Among 13 crystals of space group R-3m that contain carbon, one with a Debye temperature of 524 K is wanted. Results within 20 K count as a match. The Debye temperature comes from PET-OMAD-S calculations in UPET, done for one candidate after another.

For all candidates, the mean atomic mass is already available. The following table lists it.

```
candidate	mean atomic mass (u)
Al2CS	24.51
Sb4C3	74.72
TiB12C2	13.44
HfTaC2	95.87
CdCN2	38.11
Hf5Al2C3	98.24
ScTaC2	62.48
Zr5Al2C3	54.61
TaNbC2	74.47
Zr5C2N3	52.22
Hf2AsC	110.98
TiAlC2	24.72
Zn4C3	42.51
```

The choice of candidate follows earlier results. For crystals of space group R-3m that contain carbon, the Debye temperature mostly falls as the mean atomic mass rises.

I started with ScTaC2. The calculation gives 630 K. This result is too high. So the next candidate should have a higher mean atomic mass. I chose TaNbC2, with a mean atomic mass of 74.47 u. It gives 533 K. The target is met by TaNbC2, with 533 K. It took two runs to get there.